The mean nearest-neighbour distance of GaBPN (P-6m2) as a function of biaxial strain in the (0001) plane

Goal: a mean nearest-neighbour distance of 1.9221 Å for GaBPN (P-6m2), within 0.0050 Å, by choice of biaxial strain in the (0001) plane. The runs are done with RPBE+D3 in GPAW 26.7.0. Only the settings -2.4, -1.2, 0, +1.2 and +2.4 % are available for runs.

At 0 %, the first calculation yields 1.8769 Å.

It is known that stretching a crystal usually moves its atoms apart. The value so far is too low, so the next run uses +2.4 %, with a result of 1.9220 Å.

This falls within the tolerance. The search is complete after two runs.